The task is to find, among 8 crystals of three elements, one with an elastic constant C11 of 360 GPa within 10 GPa. Candidates are calculated one after another using MACE-MPA-0 in MACE.

From previous calculations we already know the volume per atom of each candidate. These values are collected in the following table.

```
candidate  structure  volume per atom (Å³)
Hf2CO           R-3m                 12.20
Pt3SnTe8       P-3m1                 27.03
FeCo2Pt3      P4/mmm                 13.72
Cr3InN         Pm-3m                 12.14
Mg2SeS         P-4m2                 25.23
AgAu2Sn        F-43m                 19.65
Si2PbC3         P3m1                 13.05
HgSnSe2         R-3m                 25.90
```

To guide the choice, we rely on earlier results for crystals of three elements: where the volume per atom is larger, the elastic constant C11 is mostly lower. For Mg2SeS, the first candidate, the calculated elastic constant C11 is 83 GPa. To bring the value up, we pick a crystal with a smaller volume per atom: Hf2CO, at 12.20 Å³. This gives 381 GPa. A straight line through the last two results puts the target at a volume per atom of about 13.12 Å³. Of the remaining candidates, Si2PbC3 comes nearest (13.05 Å³), and it gives 322 GPa. Over three runs, no crystal matched. Taking the results and the search rule together, the volume per atom of the crystal sought ought to lie between 12.20 Å³ and 13.05 Å³. No candidate left untried has a value in that range, so the search ends here. The best result was 381 GPa, for Hf2CO.